### Which crystal to pick among crystals of space group P3m1 for a target mean nearest-neighbour distance

Among 14 crystals of space group P3m1, the task is to find one with a mean nearest-neighbour distance of 2.4514 Å, within 0.0080 Å. Candidates were run with PBE+D3(BJ) in VASP 6.6.1, one by one.

The table below gives the mean atomic mass of each candidate, which is known beforehand.

| candidate | mean atomic mass (u) |
|---|---|
| PtMoTe2S2 | 101.7 |
| NbSn3SeS7 | 62.7 |
| AlP2N3 | 21.8 |
| NbRe3Se4S4 | 91.3 |
| MoSeS | 69.0 |
| TiNbSeS3 | 52.7 |
| As8Se3S | 72.4 |
| Al8Te3Se3S2 | 56.2 |
| Ta2W2Te3Se5 | 125.6 |
| TaMoTe3S | 115.3 |
| HfAsI | 126.8 |
| Nb2SeS3 | 60.2 |
| PtSnSe2S2 | 89.3 |
| In2Se3 | 93.3 |

Earlier results for crystals of space group P3m1 show that those with a higher mean atomic mass mostly have a larger mean nearest-neighbour distance. This guides the choice of the next candidate.

A first calculation for PtMoTe2S2 yields a mean nearest-neighbour distance of 2.5243 Å. Too high, so we looked for a lower mean atomic mass. The choice is NbRe3Se4S4, whose mean atomic mass is 91.3 u, and the result is 2.4600 Å. Drawing a straight line through the two most recent results gives a mean atomic mass of roughly 89.9 u. Among those left, PtSnSe2S2 (89.3 u) is nearest, and its result is 2.5407 Å. The result for PtSnSe2S2 moved away from the target, against the rule of thumb, so the mean atomic mass is not all that matters. The search continues. Since the value is too high, the next candidate should have a lower mean atomic mass. That is As8Se3S, at 72.4 u, and it yields 2.5832 Å. Here As8Se3S moved the result away from the target, against expectation from the rule of thumb. The mean atomic mass alone does not settle it, and we go on. Since the value is too high, the next candidate should have a lower mean atomic mass. That is TiNbSeS3, at 52.7 u, and it yields 2.4562 Å. This crystal is the one we were looking for, so the search stops here.